Among 8 crystals that contain magnesium, the task is to find one with a Fermi velocity of 6.27 ×10⁵ m/s, within 0.07 ×10⁵ m/s. Candidates were run with LDA in Quantum ESPRESSO, one by one. Structures were relaxed with PBEsol first, and the properties were then calculated on those fixed structures with a different method. For each candidate the mean atomic mass is already known. It is listed here.

```
candidate  structure  mean atomic mass (u)
MgNi2Sb      Heusler                    66
MgPdO2          R-3m                    41
SrMg2Pb       P4/mmm                    86
SrMg2Tl       P4/mmm                    85
MgInNi2      Heusler                    64
MgZnTeSe         R3m                    74
MgNi2Sn      Heusler                    65
MgNi2Ge      Heusler                    54
```

Within crystals that contain magnesium, the mean atomic mass and the Fermi velocity have mostly risen together in earlier results: a higher mean atomic mass, a higher Fermi velocity. That helps decide where to look.

First in line is SrMg2Pb. Its Fermi velocity is 6.42 ×10⁵ m/s. Above the target, so the search turns to a lower mean atomic mass. For SrMg2Tl, with a mean atomic mass of 85 u, the result is 6.30 ×10⁵ m/s. That settles it. This crystal is the one looked for, after two runs in total.